I want the biaxial strain in the (110) plane at which the volume per atom of MnFe2Ni9 (P4/mmm) reaches 10.90 Å³, within 0.03 Å³. I calculate it with PBEsol in Quantum ESPRESSO 7.5. My choice is limited to -1.5, 0, +1.5 and +3 %.

The first run, at +3 %, gives 11.13 Å³. The value so far is too high. Since stretching a crystal usually gives it more volume, I moved to 0 %, which gave 10.68 Å³. A straight line through the last two runs reaches the target at about +1.5 %. The nearest setting available is +1.5 %, which gives 10.90 Å³. This is close enough to 10.90 Å³. The search ends after three runs.

All runs described above are listed below in the order I made them.

<table>
<tr><th>strain (%)</th><th>volume per atom (Å³)</th></tr>
<tr><td>3</td><td>11.13</td></tr>
<tr><td>0</td><td>10.68</td></tr>
<tr><td>1.5</td><td>10.90</td></tr>
</table>